**Screening crystals that contain copper by density**

Sought is a crystal among 13 crystals that contain copper whose density lies within 0.2 g/cm³ of 7.3 g/cm³. Calculations use PBE in GPAW 26.7.0, one candidate after another.

The mean atomic mass of each candidate is already known:

```json
[
  {"candidate": "Al2CdCu (P-3m1)", "mean atomic mass (u)": 57},
  {"candidate": "Sr2CuTeO2 (P4/mmm)", "mean atomic mass (u)": 66},
  {"candidate": "CuPdIr4 (P4/mmm)", "mean atomic mass (u)": 156},
  {"candidate": "Al2Cu (antifluorite)", "mean atomic mass (u)": 39},
  {"candidate": "CuSbSe2 (R3m)", "mean atomic mass (u)": 86},
  {"candidate": "TiCu2Mo (P-6m2)", "mean atomic mass (u)": 68},
  {"candidate": "CdCu (CsCl type)", "mean atomic mass (u)": 88},
  {"candidate": "Co5Cu3 (P-6m2)", "mean atomic mass (u)": 61},
  {"candidate": "AlCuSe2 (I-42d)", "mean atomic mass (u)": 62},
  {"candidate": "Cu3Sn (Pmmn)", "mean atomic mass (u)": 77},
  {"candidate": "TiTaCuRu (F-43m)", "mean atomic mass (u)": 98},
  {"candidate": "CuAsS (Pnma)", "mean atomic mass (u)": 57},
  {"candidate": "CeCuAgGe2 (I-4m2)", "mean atomic mass (u)": 91}
]
```

Since earlier results for crystals that contain copper mostly pair a higher mean atomic mass with a higher density, this trend directs the search.

The search begins with Al2Cu, which gives 4.0 g/cm³.

To bring the value up, Sr2CuTeO2 is taken next, since its mean atomic mass is higher (66 u). The result is 5.5 g/cm³.

From the last two results, a linear estimate points to a mean atomic mass of about 98 u. Of the remaining crystals, TiTaCuRu, at 98 u, is nearest. It gives 10.7 g/cm³.

Next comes Cu3Sn, whose mean atomic mass of 77 u is nearest to 77 u, where a straight line through the last two results reaches the target. It gives 8.8 g/cm³.

The result lies above the target, so TiCu2Mo, whose mean atomic mass is lower at 68 u, is tried. It gives 7.8 g/cm³.

Result: no crystal found. From the results so far and the rule that guided the search, the wanted crystal should have a mean atomic mass between 66 u and 68 u, yet none of the untried candidates falls in that range. The closest result was that of TiCu2Mo, with 7.8 g/cm³.